The aim is to find the strain along [0001] under uniaxial stress at which the mean nearest-neighbour distance of Al2AsP (P3m1) equals 2.412 Å, within a tolerance of 0.002 Å. The calculations use PBE in GPAW. The set of settings at which calculations were possible is limited to -3, -2, -1 and 0 %.

At 0 %, the initial run yields 2.415 Å. At this stage the result is too high. It is known that stretching a crystal usually moves its atoms apart, and the search therefore moves to -1 %. This setting gives 2.407 Å. Between the adjacent settings -1 % and 0 % the result passes the target of 2.412 Å, but neither lies within the tolerance. The nearest result is that of 0 %, namely 2.415 Å. By linear interpolation, the target would be reached at about -0.4 %.